# Search over strain along [110] under uniaxial stress for a prescribed density of Ta2NbCo9 (P4/mmm)

The strain along [110] under uniaxial stress is varied until the density of Ta2NbCo9 (P4/mmm) equals 11.42 g/cm³ to within 0.01 g/cm³. Each run is a calculation with PBE in VASP 6.6.1. Runs can be carried out at -1.5, -0.75, 0, +0.75 and +1.5 % only.

The first run, at −1.5 %, gives 11.47 g/cm³.

At this stage the result is too high. It is known that stretching a crystal usually lowers its density. The search therefore moves to −0.75 %, where the calculated value is 11.42 g/cm³.

This is sufficiently close to 11.42 g/cm³, and the search concludes at this point.